Among 12 crystals that contain phosphorus, I looked for one with an estimated Vickers hardness of 8.02 GPa (within 0.80 GPa), calculating the candidates one after another with PBEsol in VASP. The candidates and their volumes per atom, as obtained in earlier calculations, are as follows:

```
candidate         volume per atom (Å³)
AlIn3SbAsP2 (Cm)                  26.8
Al4AsP3 (R3m)                     21.1
Al2In3P5 (I-4m2)                  23.3
GaB2PN2 (I-4m2)                    9.5
Al5SbAs3P (Cm)                    23.5
BP (zinc blende)                  11.6
AlB2P3 (I-4m2)                    14.2
Ga4AsP3 (I-42m)                   20.7
In3SbAsP (P3m1)                   29.3
Al3InP4 (Pm)                      21.6
Al6SbAs4P (C222)                  23.4
Ga4AsP3 (Pm)                      20.7
```

Earlier results for crystals that contain phosphorus show that those with a larger volume per atom mostly have a lower estimated Vickers hardness, which helps guide the choice of the next candidate.

First up is Al6SbAs4P, with a result of 5.75 GPa.

As the result lies below the target, the search continues with Al3InP4, where the volume per atom is smaller at 21.6 Å³, and obtains 6.11 GPa.

A straight line through the last two results puts the target at a volume per atom of about 12.1 Å³. Of the remaining candidates, BP comes closest at 11.6 Å³, and it gives 24.70 GPa.

Being too high, this calls for a candidate with a volume per atom that is larger. Al4AsP3, at 21.1 Å³, gives 6.66 GPa.

The value falls short, so the next choice is Ga4AsP3 (I-42m), whose volume per atom of 20.7 Å³ is smaller. Its result is 7.65 GPa.

This crystal fits the requirement, so no further candidates need to be checked.